**Matching a set volume per atom among crystals that contain arsenic**

Which of 10 crystals that contain arsenic has a volume per atom of 14.513 Å³, within 0.500 Å³? The volume per atom is calculated with r2SCAN+rVV10+SOC in the unnamed plane-wave code, one candidate at a time. Known mean atomic masses of the candidates:

```
candidate   structure  mean atomic mass (u)
InAs         wurtzite                    95
RbAsF6            R-3                    34
MgBePb2As4        I-4                    93
MgBeGe2As4        I-4                    60
In3As2N        Cmc2_1                    85
GaInAs2         P-4m2                    84
MgBeSi2As4        I-4                    49
TlAsF6            R-3                    49
CsAsF6            R-3                    40
CdPbAs2         I-42d                   117
```

Guide for crystals that contain arsenic, from earlier results: a higher mean atomic mass mostly comes with a larger volume per atom.

Calculated first, MgBeGe2As4 has a volume per atom of 21.971 Å³.

The result exceeds the target, so the search moves to a lower mean atomic mass: CsAsF6 (40 u) yields 16.076 Å³.

Joining the last two results by a straight line points to a mean atomic mass of about 35 u. Among the rest, RbAsF6, at 34 u, is closest. Its result is 14.314 Å³.

With this result the search is complete: this crystal meets 14.513 Å³.